**Finding the biaxial strain in the (100) plane that gives HfTi3N4 (C2/m) the wanted density**

At what biaxial strain in the (100) plane does the density of HfTi3N4 (C2/m) come to 8.322 g/cm³, within 0.020 g/cm³? This is settled by calculations with tblite 0.8.0 using GFN1-xTB. Because runs can be performed only at -2.4, -1.2, 0, +1.2 and +2.4 %, the discussion that follows is confined to these settings.

The search begins at +1.2 %, where the result is 8.194 g/cm³. The result so far was too low, and since stretching a crystal usually lowers its density, the next run used -1.2 %, which gave 8.426 g/cm³.

On a linear estimate the target lies at about -0.1 %, and at 0 %, the nearest setting available, one obtains 8.310 g/cm³. Since this meets the target of 8.322 g/cm³ within the tolerance, the search ended here, having required three runs in all.

Each of the calculations discussed above is listed in the table that follows, in the order in which it was run.

| strain (%) | density (g/cm³) |
|---|---|
| 1.2 | 8.194 |
| -1.2 | 8.426 |
| 0 | 8.310 |